We want the Fermi velocity of MoP (NiAs type) to come to 6.170 ×10⁵ m/s, give or take 0.007 ×10⁵ m/s, and we look for the biaxial strain in the (0001) plane that does this. Each run is an LDA calculation in CP2K 2026.2. Only 0, +1, +2 and +3 % can be chosen as settings for a run.

We start at 0 % and obtain 6.184 ×10⁵ m/s.

The first run used a setting at one end of the range, and its value came out too high. That leaves only settings on one side, so the next run uses +2 %, which gives 6.115 ×10⁵ m/s.

Between 0 % and +2 % the result crosses the target, so we go to +1 % and obtain 6.165 ×10⁵ m/s.

That is within the tolerance, and the search ends here.

The table below lists every run described above, in the order in which it was made.

| strain (%) | mean Fermi velocity (×10⁵ m/s) |
|---|---|
| 0 | 6.184 |
| 2 | 6.115 |
| 1 | 6.165 |